Determination of the biaxial strain in the (0001) plane yielding a specified strain normal to the plane for GaP (wurtzite)

For GaP (wurtzite), the biaxial strain in the (0001) plane that brings the strain normal to the plane to 0.695 % within 0.060 % was sought through calculations with PET-OMAD-S in UPET. No settings other than -1.5, -0.75, +0.75 and +1.5 % can be used in the calculations.

A first run was made at −0.75 % and gave 0.327 %.

Because a crystal that is stretched in a plane usually gets thinner across it, a value that is too low indicates on which side the next setting should lie. Accordingly, −1.5 % was tried, with a result of 0.671 %. The target of 0.695 % was thus met within the tolerance, and no further runs were made.